The aim is the strain along [100] under uniaxial stress at which SbBr3 (C2/m) has a volume per atom of 33.57 Å³, within 0.02 Å³. Runs with PBE+D3(BJ) in VASP 6.6.1 are used to find it. Runs are available only at -2.4, -1.6, -0.8 and 0 %.

At 0 %, the first result is 33.82 Å³. It is known that stretching a crystal usually gives it more volume. The value so far being too high, -1.6 % was chosen next and gave 33.58 Å³. This is within the tolerance. The search ends after two runs.